**A target mean nearest-neighbour distance among crystals of two elements**

Using GFN1-xTB in tblite, we calculate the mean nearest-neighbour distance of 11 crystals of two elements one at a time until one reaches 1.55 Å, within 0.04 Å.

The table below gives the mean atomic mass of each candidate, which is already known.

```
candidate  structure  mean atomic mass (u)
Si2Ge           C2/m                    43
Ge7Sn           Pmm2                    78
GeC11          P-6m2                    17
TiRh7          Fm-3m                    96
SiC3              Cc                    16
Ti2O3           Pnma                    29
InP             Pa-3                    73
AgCl       CsCl type                    72
SiGe3         P6_3mc                    61
VN         NiAs type                    32
TaW6            C2/m                   183
```

To decide which candidate to try, we rely on earlier results for crystals of two elements, in which those with a higher mean atomic mass mostly also have a larger mean nearest-neighbour distance.

1. InP is calculated first, and its mean nearest-neighbour distance is 2.55 Å.
2. Since the result is above the target, we turn to a crystal with a lower mean atomic mass, namely GeC11 (17 u). It gives 1.56 Å.

The search is thus finished after two runs, since this crystal is the one we set out to find.